The task: find, among 8 crystals with the wurtzite structure that contain nitrogen, a crystal whose maximum zone-centre phonon frequency without LO shift comes within 10 cm⁻¹ of 566 cm⁻¹. VASP 6.6.1 computes one candidate after the other with r2SCAN. Earlier calculations already give the mean nearest-neighbour distance of each candidate, listed below.

```
candidate	mean nearest-neighbour distance (Å)
AcN	2.5434
AlN	1.8868
InN	2.1638
TaN	1.9664
LaN	2.4430
BN	1.5622
VN	1.8599
GaN	1.9492
```

Among crystals with the wurtzite structure that contain nitrogen, a larger mean nearest-neighbour distance mostly goes with a lower maximum zone-centre phonon frequency without LO shift, according to earlier results. The search uses this to pick its next candidate.

The search starts with AcN. Its maximum zone-centre phonon frequency without LO shift is 388 cm⁻¹.

Since the value lies below the target, we choose LaN for its smaller mean nearest-neighbour distance, 2.4430 Å. Its result is 387 cm⁻¹.

The value for LaN moves the wrong way. Other factors besides the mean nearest-neighbour distance are at work, so we keep searching. To raise the value, we try InN, with a mean nearest-neighbour distance of 2.1638 Å, which is smaller. It returns 571 cm⁻¹.

The result meets the target of 566 cm⁻¹, so this crystal is the answer.